Calculations with r2SCAN in VASP 6.6.1 search 12 crystals of space group Pmm2 for an effective electron mass of 1.22 mₑ, within 0.05 mₑ. One candidate is calculated at a time.

The band gap of every candidate is known from earlier calculations. It is listed in the following table.

```
candidate      band gap (eV)
Al3SbAsP                 1.0
Zn2Cd4Te5Se              1.1
Sc2AlInN4                1.6
Cd3HgSe2S2               0.7
Zn3HgSe2S2               1.1
HfPbBi2O6                1.2
TiSi2Ge4SnO16            2.2
Na4P3C4N                 2.1
Ba2HfTiO6                2.7
Al5Sb3Te3                1.2
RbYSeO                   1.2
In3AsP2                  0.7
```

Earlier results for crystals of space group Pmm2 show that those with a larger band gap mostly have a larger effective electron mass. This trend guided the choice of candidates.

1. TiSi2Ge4SnO16 is calculated first. Its effective electron mass comes out as 1.36 mₑ.
2. This exceeds the target. Na4P3C4N is chosen next, since its band gap of 2.1 eV is smaller. The result is 1.21 mₑ.

This crystal is therefore the one sought.